Finding the biaxial strain in the (001) plane that gives CeRu2Si2 (I4/mmm) a chosen mean nearest-neighbour distance

The goal here is to find the biaxial strain in the (001) plane at which CeRu2Si2 (I4/mmm) has a mean nearest-neighbour distance of 2.5570 Å, within 0.0007 Å. We answer this with PBE, using GPAW. The runs can only be made at the following settings: -1.5, -1, -0.5 and 0 %.

As a starting point, we take 0 %. The result is 2.5599 Å.

We know that stretching a crystal usually moves its atoms apart. With the current value too high, this points to -1 % as the next setting, which gives 2.5516 Å.

From the last two runs, a linear estimate gives about -0.35 %. The run at -0.5 %, the nearest setting available, yields 2.5566 Å.

This meets the tolerance, and the search finishes.